## Finding the pressure that gives Sb (R-3m) a target lattice parameter a

The task is to find the pressure at which Sb (R-3m) has a lattice parameter a of 4.3384 Å, to within 0.0070 Å. The calculations use PBE in VASP 6.6.1. We can only run the calculation at the following settings: 0, 2, 4, 6 and 8 GPa.

We start at 0 GPa and obtain 4.3771 Å. So far the result is too high. We know that pressure usually shortens the lattice parameters, and this tells us which side to move to. The next setting is 2 GPa, and it gives 4.3349 Å. Since this lies within the tolerance, we stop here.